Our aim was to locate the biaxial strain in the (110) plane at which BaTiO3 (P4mm) has a density of 5.906 g/cm³, allowing a deviation of 0.010 g/cm³, and we did this through a series of r2SCAN calculations in VASP. Only the settings -0.8, 0, +0.8 and +1.6 % were available for runs, and no values between them have been computed.

We began at 0 % and obtained 5.983 g/cm³. The value obtained so far was too high, and since stretching a crystal usually lowers its density, the search moved to +1.6 %, which gave 5.841 g/cm³.

Drawing a straight line through the two most recent results puts the target near +0.87 %. We therefore chose +0.8 %, which is as close as the settings allow, and found 5.912 g/cm³. This lies within the tolerance, so the search ended here after three runs.